This section determines which strain along [1-100] under uniaxial stress brings the uniaxial stress of Al3SbAs2 (P3m1) to 0.486 GPa within 0.100 GPa, using SevenNet-l3i5 in SevenNet. Calculations are available only at -1.5, -0.75, +0.75 and +1.5 %.

Beginning at -0.75 %, the calculation returns -0.541 GPa. So far the value is too low. It is known that more stretching needs more tensile stress. The next run accordingly used +1.5 % and obtained 1.069 GPa. A straight line through the previous two results crosses the target at about +0.69 %. Taking the nearest available setting, +0.75 %, yields 0.542 GPa. The result is close enough to 0.486 GPa to lie within the tolerance, so the search stops here.

The following table summarises every run discussed above, listed in the order of execution.

| strain (%) | uniaxial stress (GPa) |
|---|---|
| -0.75 | -0.541 |
| 1.5 | 1.069 |
| 0.75 | 0.542 |